Which of 8 crystals that contain gallium has an elastic constant C44 of 27.56 GPa, within 3.00 GPa? Runs with MACE-MPA-0+D3(BJ) in MACE 0.3.16 test one candidate at a time.

Known values of mean nearest-neighbour distance from earlier calculations are given in the table for each candidate.

| candidate | structure | mean nearest-neighbour distance (Å) |
|---|---|---|
| ScGaIn2As4 | P3m1 | 2.5781 |
| BaLaGaO4 | I4mm | 2.1645 |
| AlGaAg2O4 | R-3m | 2.0076 |
| ZnGa4CdO8 | F-43m | 2.0137 |
| Sc2GaInO6 | P-3m1 | 2.0677 |
| Lu2AlGaO6 | P-6m2 | 1.9590 |
| Ga4In3Sb4As3 | R3m | 2.5983 |
| GaInCdSe4 | I-4 | 2.4982 |

Earlier data on crystals that contain gallium: mean nearest-neighbour distance and elastic constant C44 mostly move in opposite directions. So a larger mean nearest-neighbour distance points to a lower elastic constant C44. This guides the selection.

First candidate: Sc2GaInO6. Its elastic constant C44 comes out at 65.58 GPa. The result is too high. Next is a crystal with a larger mean nearest-neighbour distance: BaLaGaO4, with 2.1645 Å. It gives 52.89 GPa. Above the target. Next candidate: GaInCdSe4, with a larger mean nearest-neighbour distance of 2.4982 Å. Result: 25.80 GPa. This crystal is the one sought. The search ends.